Question: at which share of Sn replaced by Hf does the lattice parameter a of SnO2 (rutile) reach 4.8170 Å, within 0.0020 Å? Answered with PET-OMAD-S calculations in UPET 0.3.1. Runs are limited to 0, 25, 50, 75 and 100 %.

Starting at 0 %, the result is 4.7699 Å.
First run at an extreme setting: the value is too low. All remaining settings lie on one side of it. Next is 50 %, with a result of 4.7925 Å.
The last step moved toward the target but fell short, so 75 % is next. It gives 4.8081 Å.
A straight line through the last two runs reaches the target at about 89 %. Nearest available setting: 100 %, giving 4.8159 Å.
That is near enough to 4.8170 Å, so the search ends after four runs.